Finding the biaxial strain in the (001) plane that gives Zr3TiO8 (I-42m) a chosen minimum direct gap

The question here is at which biaxial strain in the (001) plane the minimum direct gap of Zr3TiO8 (I-42m) reaches 3.54 eV, to within 0.01 eV. We answer it with PBEsol calculations in VASP 6.6.1. The runs are restricted to -0.8, 0, +0.8 and +1.6 %. No other settings can be used.

The first run, at 0 %, gives 3.48 eV. This is below the target. With only one point, the direction is not yet clear, so we try +1.6 % next, which gives 3.35 eV. A straight line through the last two runs reaches the target at about -0.74 %. The nearest available setting is -0.8 %, which gives 3.54 eV. That is within the tolerance, and the search is complete.